# Finding a crystal with the right Young's modulus among crystals of space group R-3m that contain palladium

Which of these 8 crystals of space group R-3m that contain palladium has a Young's modulus of 212 GPa, give or take 7 GPa? We go through them one by one, computing the Young's modulus with PBEsol in the unnamed plane-wave code. To start with, this is the formation energy of each candidate from earlier calculations:

```
candidate,formation energy (eV/atom)
Hf2Al3Pd,-0.6378
K4PdPt,0.1744
CuPdO2,-0.4707
Pd5Pt3,-0.0264
Rb4PdPt,0.1782
PdIrO2,-0.3756
Cs4PdPt,0.0787
AlPd,-0.7371
```

What guides the choice is a trend in earlier results for crystals of space group R-3m that contain palladium: where the formation energy is higher, the Young's modulus is mostly lower. The first calculation is for Rb4PdPt, and the result is 16 GPa. Since that is too low, Hf2Al3Pd, with a lower formation energy of -0.6378 eV/atom, is next. Result: 213 GPa. That matches the target of 212 GPa, so this is the crystal the search was after.